Finding a target cohesive energy among crystals of two elements

We search 11 crystals of two elements for one whose cohesive energy equals 3.442 eV/atom within 0.070 eV/atom. Each candidate in turn gets a calculation with Hartree-Fock in VASP. The crystal structures come from an earlier relaxation with r2SCAN. We start from the mean atomic mass of each candidate, which the table gives:

| candidate | mean atomic mass (u) |
|---|---|
| BP (zinc blende) | 20.89 |
| AlP (wurtzite) | 28.98 |
| InP (zinc blende) | 72.90 |
| GaN (rock salt) | 41.87 |
| AlP (zinc blende) | 28.98 |
| BaAs (P-6m2) | 106.13 |
| AlN (rock salt) | 20.49 |
| GaP (zinc blende) | 50.35 |
| Rb2O (antifluorite) | 62.31 |
| BSb (wurtzite) | 66.28 |
| SrO (P6_3/mmc) | 51.81 |

Earlier results for crystals of two elements show that those with a higher mean atomic mass mostly have a lower cohesive energy, and this guides the choice of the next candidate.

A first calculation for Rb2O yields 0.926 eV/atom. Since the value is too low, we choose AlN, with a lower mean atomic mass of 20.49 u. The calculation gives 3.534 eV/atom. From a straight line through the last two results, the target corresponds to a mean atomic mass of about 21.97 u. Of the crystals left, BP (20.89 u) fits best and returns 3.403 eV/atom. This value meets the target of 3.442 eV/atom, so the search has found its crystal.